The task is to find, among 10 crystals of three elements, one with a minimum direct gap of 1.89 eV within 0.10 eV. The minimum direct gap is calculated with HSE06 in PySCF 2.15.1, candidate by candidate. The structures used here had been relaxed with PBE. For guidance, the table gives the mean atomic mass of every candidate, already known.

```
candidate                   mean atomic mass (u)
Ga2BAs3 (P3m1)                              62.5
InAlN2 (P3m1)                               42.5
B2PN (P3m1)                                 16.7
BaZrO3 (cubic perovskite)                   55.3
Pb2SbCl (P3m1)                             142.9
RbCdCl3 (cubic perovskite)                  60.8
Pb2SbI (P3m1)                              165.8
Pb2SbBr (P3m1)                             154.0
AlIn2As3 (P3m1)                             80.2
GeSeS (Cc)                                  61.2
```

Among crystals of three elements, a higher mean atomic mass has mostly gone with a smaller minimum direct gap in earlier results, and the choice follows this.

1. Run 1, Pb2SbI: 0.75 eV.
2. Too low. We move to a lower mean atomic mass and take Pb2SbCl (142.9 u), which gives 0.88 eV.
3. Since the value is too low, we pick AlIn2As3, whose mean atomic mass is lower at 80.2 u. The result is 0.62 eV.
4. With AlIn2As3, the value moved away from the target despite the guide, so mean atomic mass does not account for everything. Further candidates follow. Since the value is too low, we pick InAlN2, whose mean atomic mass is lower at 42.5 u. The result is 1.92 eV.

With the target, 1.89 eV, met, this is the crystal sought. The search ends after four runs.